The task is to find, among 10 crystals of two elements, a crystal whose Drude plasma energy is 2.3 eV within 0.2 eV. Each candidate is calculated in turn with PBEsol, using FLEUR MaX-R8.1. The structures used here come from an earlier relaxation with PBE.

Previous calculations supply the Fermi velocity for all candidates. They are collected in the following table.

| candidate | structure | mean Fermi velocity (×10⁵ m/s) |
|---|---|---|
| TiGe | rock salt | 3.489 |
| HfN | rock salt | 10.833 |
| TiC | rock salt | 5.619 |
| NbIr | P4/mmm | 6.076 |
| LiPt | WC type | 8.530 |
| AlRh | CsCl type | 5.386 |
| NbMo | CsCl type | 8.397 |
| AuPt | P4/mmm | 4.730 |
| ZrN | rock salt | 10.125 |
| WMo | CsCl type | 6.243 |

The choice of candidate rests on a trend from earlier results for crystals of two elements. Those with a higher Fermi velocity mostly show a higher Drude plasma energy.

First comes AlRh, whose Drude plasma energy is 4.9 eV. This is too high, so the next candidate has a lower Fermi velocity: TiGe, at 3.489 ×10⁵ m/s. It gives 2.3 eV. The match is within the tolerance, so the search over crystals is complete.